Searching among crystals that contain silicon for a target effective hole mass

The search covers 9 crystals that contain silicon, of which one with an effective hole mass of 1.087 mₑ, to within 0.080 mₑ, is required. Each candidate is calculated individually with PBEsol in SIESTA. Previous calculations supply the following values of the band gap for the candidates.

<table>
<tr><th>candidate</th><th>structure</th><th>band gap (eV)</th></tr>
<tr><td>HfSi2GeO8</td><td>P2/m</td><td>1.81</td></tr>
<tr><td>ZnSiO3</td><td>R-3</td><td>3.93</td></tr>
<tr><td>ZnCu2SiSe3S</td><td>P1</td><td>0.98</td></tr>
<tr><td>Mg2SiGeO6</td><td>Cm</td><td>3.12</td></tr>
<tr><td>Hf3Si3N8</td><td>R3</td><td>2.67</td></tr>
<tr><td>Mg2SiSnN4</td><td>Ama2</td><td>0.87</td></tr>
<tr><td>Li2CdSiSe4</td><td>I-4</td><td>2.47</td></tr>
<tr><td>Si4Ge5Sn</td><td>Cm</td><td>0.32</td></tr>
<tr><td>SnSiO4</td><td>P-3m1</td><td>1.23</td></tr>
</table>

For crystals that contain silicon, earlier results suggest that a larger band gap usually accompanies a larger effective hole mass, and the candidates are chosen with this in mind.

Si4Ge5Sn is calculated first and gives 0.112 mₑ. To raise the result, the search moves to a larger band gap, selecting HfSi2GeO8 (1.81 eV). The value obtained is 1.496 mₑ. A straight line through the last two results places the target at a band gap of about 1.37 eV. Of the remaining candidates, SnSiO4 comes closest, with 1.23 eV, and gives 2.089 mₑ. Against the expected tendency, SnSiO4 lies further from the target than before. The band gap evidently does not determine the outcome on its own, and the search proceeds. Being too high, this value points to a crystal with a smaller band gap. Mg2SiSnN4, with 0.87 eV, is calculated next and gives 1.114 mₑ. This identifies the crystal sought, and the search concludes after four runs.